Which of the crystals that contain lead has the wanted elastic constant C11

Question: which of 11 crystals that contain lead has an elastic constant C11 of 91.2 GPa, within 9.0 GPa? The elastic constant C11 is calculated with PET-OMat-S in UPET 0.3.1, one candidate at a time.

Table: mean nearest-neighbour distance for each candidate, from earlier calculations.

| candidate | mean nearest-neighbour distance (Å) |
|---|---|
| Si7PbC8 (P3m1) | 1.9081 |
| Ga2Pb (cubic Laves) | 3.1076 |
| Cr6GaPb (Pm-3) | 2.2238 |
| SiSn2Pb5 (P3m1) | 2.8770 |
| ZnPbS2 (R-3m) | 2.7009 |
| BePbS2 (P4/mmm) | 2.7423 |
| Cd2Pb (antifluorite) | 3.1050 |
| V6GaPb (Pm-3) | 2.4045 |
| Ge5Sn2Pb3 (I-4m2) | 2.7385 |
| Cr3Fe3Pb2 (P-6m2) | 2.4724 |
| AlPbP (P3m1) | 2.5231 |

Guide: among crystals that contain lead, earlier results link a larger mean nearest-neighbour distance with a lower elastic constant C11 in most cases.

The search starts with Ga2Pb, which gives 39.2 GPa. The result is below the target. A smaller mean nearest-neighbour distance is needed, so SiSn2Pb5 (2.8770 Å) comes next and gives 38.9 GPa. Against the rule of thumb, the result for SiSn2Pb5 lies further from the target. Mean nearest-neighbour distance alone does not decide the outcome, and the search goes on. To raise the result, the next crystal has a smaller mean nearest-neighbour distance: ZnPbS2, 2.7009 Å, giving 76.6 GPa. Too low, so next a crystal with a smaller mean nearest-neighbour distance: AlPbP, at 2.5231 Å. It gives 85.8 GPa. With this result the target 91.2 GPa is met, and this crystal is the answer.